### Screening gold-doped crystals for a target change in volume per atom

Which of 13 gold-doped crystals has a change in volume per atom of 2.19 %, to within 0.10 %? We calculate the change in volume per atom with PBEsol in VASP, one candidate at a time. Earlier calculations have already provided the distance to the site's neighbours for all candidates. They are collected in the following table.

```
candidate	crystal structure	defect	mean distance to neighbours (Å)
MgAlInO4	R3m	Au-doped, cell of 28 atoms	2.19
NiRuSi2	P2_1	Au-doped, −2% biaxial strain in the (001) plane, cell of 32 atoms	2.68
CoIrSi4	R-3m	Au-doped, cell of 24 atoms	2.53
Pd4Pt2Si3	Amm2	Au-doped, cell of 36 atoms	2.51
Fe6CoPt	P4/mmm	Au-doped, cell of 32 atoms	2.54
Cu2Sb	P4/nmm	Au-doped, cell of 24 atoms	2.76
MgZnO2	Pmmm	Au-doped, cell of 48 atoms	2.28
CdS	rock salt	Au-doped, cell of 32 atoms	2.64
NiPd	WC type	Au-doped, cell of 36 atoms	2.70
Zn2Cd4Se5S	P3m1	Au-doped, cell of 36 atoms	2.57
NiO	R-3m	Au-doped, cell of 28 atoms	2.34
Al2O3	R-3c	Au-doped, cell of 40 atoms	2.13
MgBi	WC type	Au-doped, +1% biaxial strain in the (0001) plane, cell of 36 atoms	2.81
```

Earlier results for gold-doped crystals show that those with a larger distance to the site's neighbours mostly have a smaller change in volume per atom. We use this to guide the choice. First we calculate Au-doped Fe6CoPt and find 2.05 %. We fall short of the target, so the next candidate is Au-doped Pd4Pt2Si3, with a smaller distance to the site's neighbours of 2.51 Å. Its result is 0.65 %. Contrary to the rule of thumb, Au-doped Pd4Pt2Si3 took us further from the target. The distance to the site's neighbours is evidently not the only factor, so we carry on. Since we are below the target, we choose a crystal with a smaller distance to the site's neighbours. Au-doped MgAlInO4, at 2.19 Å, gives 2.70 %. A straight line through the last two results puts the target at a distance to the site's neighbours of about 2.27 Å. Among the crystals left, Au-doped MgZnO2 comes nearest, with 2.28 Å, and it gives 2.22 %. This value is within the tolerance, so this crystal is the one we wanted.